ZrHfO4 (P2_1/m): finding the biaxial strain in the (001) plane that gives the wanted in-plane stress

We want the in-plane stress of ZrHfO4 (P2_1/m) to be -3.3 GPa, give or take 0.5 GPa. The setting we change is the biaxial strain in the (001) plane. Each run is a PET-OMat-S+D3(BJ) calculation in UPET. Keep the available settings in mind. They are -1.6, -0.8, +0.8 and +1.6 %, and nothing in between.

Our first setting is +1.6 %. It gives 4.1 GPa. The last value was too high. Since more stretching needs more tensile stress, the right move is toward -0.8 %. The result there is -2.4 GPa. That step went the right way, but not far enough. The next run is at -1.6 %, further on. It gives -5.0 GPa. Here the search ends without a match. Between the neighbouring settings -1.6 % and -0.8 %, the results bracket -3.3 GPa. Neither is close enough. The closer one is -0.8 %, at -2.4 GPa. A straight-line estimate puts the target at roughly -1.08 %.